We look for the pressure at which KNaO (half-Heusler) has a lattice parameter a of 5.730 Å, within 0.030 Å, using r2SCAN in VASP 6.6.1. Keep in mind that runs can be done only at 0, 5, 10, 15 and 20 GPa.

Our first run is at 0 GPa. It yields 6.010 Å. The current result is too high. We know that pressure usually shortens the lattice parameters, so we move to 10 GPa, and the value there is 5.674 Å. Since the target falls between the runs at 0 GPa and 10 GPa, the next run is at 5 GPa, in between. The result is 5.813 Å. The search stops without a setting that hits 5.730 Å within the tolerance. The results for the neighbouring settings 5 GPa and 10 GPa bracket the target, and 10 GPa is the closer of the two, at 5.674 Å. A linear estimate places the target at roughly 8.0 GPa.